This section finds, by PBE calculations in ABINIT, the strain along [0001] under uniaxial stress at which the band gap of Sc2AlN3 (P-3m1) comes within 0.01 eV of 0.41 eV. Calculations are available only at -1.2, 0, +1.2 and +2.4 %.

Starting at 0 %, the value obtained is 0.43 eV.

The value exceeds the target. One run does not show which way to go, so the next is at +2.4 %, giving 0.53 eV.

The value moved away from the target. A run at -1.2 %, on the opposite side, gives 0.37 eV.

The search ends without a match. Settings -1.2 % and 0 % are neighbours and their results enclose 0.41 eV, yet both fall outside the tolerance. Closest: 0 %, 0.43 eV. Interpolated setting for the target: about -0.4 %.